Search over biaxial strain in the (0001) plane for a target density of Sb (R-3m)

At which biaxial strain in the (0001) plane does the density of Sb (R-3m) reach 6.250 g/cm³, within 0.008 g/cm³? Calculations with PBE in VASP are used to find it. No settings other than -1, 0, +1 and +2 % can be run.

A first calculation at 0 % yields 6.365 g/cm³. The current value is too high. Since stretching a crystal usually lowers its density, the next run uses +1 %, which gives 6.307 g/cm³. A straight line through the last two runs reaches the target at about +2.0 %. The nearest available setting is +2 %, which gives 6.247 g/cm³. This is within the tolerance, and the search ends after three runs.